We ask which of 8 crystals of space group Pmm2 has a mean nearest-neighbour distance of 2.109 Å, within 0.040 Å. The mean nearest-neighbour distance is calculated with rVV10 in the unnamed plane-wave code, one candidate at a time.

The table below lists the mean atomic mass of each candidate, which is already known.

```
candidate   mean atomic mass (u)
SrPbPBr                    101.4
BaPbAsCl                   113.7
MgZn2Sn5O8                  54.8
SrPbPCl                     90.3
BaPbPCl                    102.7
BaPbNCl                     98.5
SrPbPI                     113.2
Mg2ZnSn5O8                  52.2
```

Earlier results for crystals of space group Pmm2 show that those with a higher mean atomic mass mostly have a larger mean nearest-neighbour distance. This trend guides the choice among the candidates.

The search starts with BaPbNCl, whose mean nearest-neighbour distance is found to be 2.652 Å.

Being above the target, this result leads us to MgZn2Sn5O8, which has a lower mean atomic mass of 54.8 u. The calculation returns 2.100 Å.

That crystal meets the target within the tolerance, so the search concludes here, having taken two runs.